Which of 15 crystals of three elements has a density of 2.25 g/cm³, within 0.30 g/cm³? We calculate the density one candidate at a time with BLYP+D3(BJ) in VASP.

The following table gives the known mean atomic mass of each candidate.

| candidate | mean atomic mass (u) |
|---|---|
| Sr3SnO (Pm-3m) | 79.5 |
| AuPdPt (P3m1) | 166.2 |
| LiNO3 (R-3c) | 13.8 |
| CsAuBr3 (I4/mmm) | 113.9 |
| BaNi2P2 (I4/mmm) | 63.3 |
| LaRh3C (Pm-3m) | 91.9 |
| ZrTiN2 (P4/mmm) | 41.8 |
| K2NaCl3 (P-3m1) | 34.6 |
| Mn3SnH (Pm-3m) | 56.9 |
| BPO4 (I-4) | 17.6 |
| ZrRuAs (P-62m) | 89.1 |
| MgZn2O3 (P-3m1) | 33.8 |
| SrAuSi3 (I4mm) | 73.8 |
| CaAuSi (P-6m2) | 88.4 |
| TiNF (Pmmn) | 27.0 |

In earlier results for crystals of three elements, the ones whose mean atomic mass is higher mostly have a density that is higher, so the mean atomic mass is a useful guide here. The first candidate is CsAuBr3, and its density comes out as 5.48 g/cm³. The result is too high, so the next mean atomic mass should be lower. SrAuSi3 has 73.8 u. It gives 6.40 g/cm³. The result for SrAuSi3 moved away from the target, against the rule of thumb, so the mean atomic mass is clearly not all that counts. We carry on with the search. Being too high, this points towards a lower mean atomic mass. The candidate TiNF, with a mean atomic mass of 27.0 u, gives 4.03 g/cm³. Being too high, this points towards a lower mean atomic mass. The candidate LiNO3, with a mean atomic mass of 13.8 u, gives 2.43 g/cm³. That fits the target of 2.25 g/cm³, so this crystal is the answer.